### Searching crystals that contain cadmium for a wanted bulk modulus

Among 10 crystals that contain cadmium, we looked for one with a bulk modulus of 107 GPa, within 4 GPa. The bulk modulus was calculated with SevenNet-0 in SevenNet 0.13.0, candidate by candidate. Earlier calculations gave the formation energy of each candidate. The table lists them.

```
candidate,structure,formation energy (eV/atom)
Cd4Hg4SeS7,Pm,-0.3867
MgZn2Cd3O6,P3m1,-1.4115
Na3LuCdSe4,P-43m,-0.9831
Mg2ZnCd3S6,P2/m,-0.7814
ZrHfCd2O6,P4/mmm,-2.1785
ZnCd3Te2Se2,Cmm2,-0.5550
CdPbO3,R-3,-0.9934
Mg4CdO5,Immm,-2.3395
Cd2SeS,P3m1,-0.6295
CdSi2SnO7,C2,-2.2081
```

Earlier results for crystals that contain cadmium showed a pattern. Those with a higher formation energy mostly had a lower bulk modulus. This guided the choice. First came ZrHfCd2O6. Its bulk modulus was 149 GPa. Too high. The next candidate needed a higher formation energy. MgZn2Cd3O6 had -1.4115 eV/atom and gave 103 GPa. The target was met by MgZn2Cd3O6, at 103 GPa. That took two runs in all.